## Screening crystals that contain potassium by shear modulus

We have been working through 11 crystals that contain potassium to find one with a shear modulus of 108.35 GPa, within 4.00 GPa, by calculating the shear modulus of each candidate in turn with MACE-MPA-0 in MACE 0.3.16.

As a starting point, the mean nearest-neighbour distance of each candidate, obtained in earlier calculations, is given in the table below.

<table>
<tr><th>candidate</th><th>structure</th><th>mean nearest-neighbour distance (Å)</th></tr>
<tr><td>K2AgBi</td><td>Cmcm</td><td>3.2386</td></tr>
<tr><td>KHf2TiO6</td><td>Fm-3m</td><td>2.2216</td></tr>
<tr><td>KLaHf2O6</td><td>Fm-3m</td><td>2.2323</td></tr>
<tr><td>K2BrCl</td><td>P4/mmm</td><td>3.3860</td></tr>
<tr><td>K2TaNbO6</td><td>P4/mmm</td><td>2.1847</td></tr>
<tr><td>KLaTi2O6</td><td>Fm-3m</td><td>2.1247</td></tr>
<tr><td>KSn2BiO6</td><td>P4/mmm</td><td>2.2009</td></tr>
<tr><td>KBaHfNbO6</td><td>F-43m</td><td>2.2184</td></tr>
<tr><td>KBaNbPbO6</td><td>F-43m</td><td>2.2282</td></tr>
<tr><td>KLaRu2S6</td><td>P4/mmm</td><td>2.5154</td></tr>
<tr><td>K4ZnAsP</td><td>R3m</td><td>2.8674</td></tr>
</table>

Among crystals that contain potassium, a larger mean nearest-neighbour distance has generally gone together with a lower shear modulus in earlier results, so the search was steered accordingly. Our starting point was KLaHf2O6, for which the calculation gave 92.25 GPa. As that fell short of the target, KLaTi2O6 followed, a crystal with a smaller mean nearest-neighbour distance (2.1247 Å), and it gave 105.58 GPa. The search therefore stopped with this crystal as the one being looked for.